## The search for a given maximum zone-centre phonon frequency without LO shift among crystals of space group P-3m1

The question considered here is which of 11 crystals of space group P-3m1 reaches a maximum zone-centre phonon frequency without LO shift of 680 cm⁻¹ to within 30 cm⁻¹. Calculations in UPET with PET-OMat-S+D3(BJ) address it, candidate by candidate.

For each candidate, the mean nearest-neighbour distance has been determined in previous calculations, as summarised in the table below.

```
candidate  mean nearest-neighbour distance (Å)
MgB2I8                                    2.31
Mg3P2                                     2.56
Hf2P2S                                    2.56
RbK3Cr2O8                                 1.95
Mg2SiO4                                   1.78
AlGa2N3                                   2.07
MgMn2O8                                   1.64
La2SO2                                    2.53
Y2SeS2                                    2.60
Pt3SnS8                                   2.41
ZrPt3S8                                   2.41
```

For crystals of space group P-3m1, previous results suggest that the mean nearest-neighbour distance and the maximum zone-centre phonon frequency without LO shift tend to move in opposite directions: those with a larger mean nearest-neighbour distance mostly have a lower maximum zone-centre phonon frequency without LO shift. This serves as a guide in the present search.

Starting with Mg3P2, the calculated maximum zone-centre phonon frequency without LO shift is 354 cm⁻¹.

This value is too low, so a crystal with a smaller mean nearest-neighbour distance is considered next: AlGa2N3, whose mean nearest-neighbour distance is 2.07 Å. It gives 698 cm⁻¹.

As this value is within the tolerance of the target, the search is concluded, and this crystal is the one sought.